The question was what strain along [100] under uniaxial stress brings the density of Fe3Co3Ni4Pd2 (Cm) to 9.11 g/cm³, give or take 0.01 g/cm³. I searched for the answer with EAM in LAMMPS 22 Jul 2025. The settings available to me are 0, +1.2, +2.4 and +3.6 %, and nothing in between.

I began with 0 %, which gave 9.22 g/cm³. The last result was too high, and since stretching a crystal usually lowers its density, +2.4 % was the sensible next setting. That run gave 9.15 g/cm³.

Following a straight line through the last two results, I expected the target near +3.8 %. So I tried +3.6 %, the nearest setting, and got 9.11 g/cm³. Close enough to the target, so I stopped here.